### Search among crystals that contain lithium for a target band gap

A band gap of 10.3 eV, within 0.3 eV, is looked for among 8 crystals that contain lithium. Candidates are calculated singly with r2SCAN+SOC in VASP.

Known values of mean atomic mass for all candidates are given in the following table.

<table>
<tr><th>candidate</th><th>mean atomic mass (u)</th></tr>
<tr><td>Li3Pt (Fm-3m)</td><td>54.0</td></tr>
<tr><td>Li3Au (Fm-3m)</td><td>54.4</td></tr>
<tr><td>LiCl (rock salt)</td><td>21.2</td></tr>
<tr><td>Li2Se (antifluorite)</td><td>31.0</td></tr>
<tr><td>LiF (rock salt)</td><td>13.0</td></tr>
<tr><td>LiBr (rock salt)</td><td>43.4</td></tr>
<tr><td>Li3Cd (Fm-3m)</td><td>33.3</td></tr>
<tr><td>LiI (rock salt)</td><td>66.9</td></tr>
</table>

Among crystals that contain lithium, a higher mean atomic mass has mostly been found together with a smaller band gap in earlier results. The choice of the next candidate was guided by this.

A first calculation for LiI yields 4.7 eV. Since the value is too low, a lower mean atomic mass is looked for. Li3Cd (33.3 u) is chosen and gives 0.0 eV. The rule of thumb is not followed by Li3Cd, whose result lies further from the target. Other factors than the mean atomic mass must play a part, and the search is continued. Since the value is too low, a lower mean atomic mass is looked for. LiF (13.0 u) is chosen and gives 10.3 eV. This crystal is therefore the one that was sought, and the search ends after three runs.